Adjustment of the minimum direct gap of PbTiO3 (P4mm) by strain along [001] under uniaxial stress

At which strain along [001] under uniaxial stress does the minimum direct gap of PbTiO3 (P4mm) come to 2.06 eV, to within 0.02 eV? Calculations with PBEsol in VASP 6.6.1 are used to answer this. Calculations are available only at the following settings: -1.5, 0, +1.5 and +3 %.

At 0 %, the initial calculation yields 2.18 eV. This is above the target. Since a single run does not show which direction to take, a second run is made at +3 %. It gives 2.47 eV. Linear estimation from the two latest results suggests a setting of about -1.2 %. The nearest one available, -1.5 %, returns 2.07 eV. This lies within the tolerance around the target of 2.06 eV, and the search ends after three runs.

The runs described above are listed below in the order in which they were carried out.

```
strain (%)  minimum direct gap (eV)
0                              2.18
3                              2.47
-1.5                           2.07
```